Among 15 crystals of three elements, a crystal with a transverse speed of sound of 3.467 km/s, within 0.200 km/s, is sought. Each transverse speed of sound comes from a PBEsol calculation in the unnamed plane-wave code, done one candidate after another.

For the candidates, earlier calculations provide the volume per atom listed here.

| candidate | structure | volume per atom (Å³) |
|---|---|---|
| In3Ni2Cu | Cmmm | 17.1 |
| TlCu7O4 | C2/m | 14.1 |
| Al4CuRh5 | P4/mmm | 13.0 |
| PdPtGe | I-4m2 | 16.2 |
| TiSiC | Cmmm | 11.5 |
| TaNb5N6 | P-6m2 | 10.4 |
| CoNiPt4 | P4/nmm | 13.6 |
| GaNi9Ge2 | P-3m1 | 11.0 |
| NbAlC | R3m | 12.5 |
| VMnB2 | Amm2 | 8.4 |
| ThB2C | R-3m | 12.1 |
| Ta4NiPt | I422 | 16.3 |
| Ti2CN | P4/mmm | 9.6 |
| NbAl5Rh4 | P4/mmm | 13.8 |
| GaInF6 | R-3 | 13.3 |

For crystals of three elements, earlier results indicate that the transverse speed of sound is mostly lower where the volume per atom is larger, which informs the choice of candidate.

Starting with Ta4NiPt, the transverse speed of sound comes out as 2.458 km/s. TlCu7O4 follows, as its volume per atom of 14.1 Å³ is smaller and the last result was too low. The result is 0.971 km/s. The result for TlCu7O4 moved away from the target, against the rule of thumb, so volume per atom is not all that counts. The search goes on. Since the result is too low, Ti2CN is chosen for its smaller volume per atom (9.6 Å³). It gives 6.312 km/s. The last two results, joined by a straight line, suggest a volume per atom near 12.0 Å³. Next is ThB2C (12.1 Å³), the closest remaining, with 3.768 km/s. From a linear estimate through the last two results, the target lies near a volume per atom of 12.4 Å³. The closest remaining candidate is NbAlC, at 12.5 Å³, giving 4.815 km/s. Against the rule of thumb, NbAlC lies further from the target, which shows that volume per atom alone does not decide. The search continues. NbAl5Rh4 follows, as its volume per atom of 13.8 Å³ is larger and the last result was too high. The result is 3.645 km/s. That value lies within the tolerance, and the search among crystals ends here after six runs.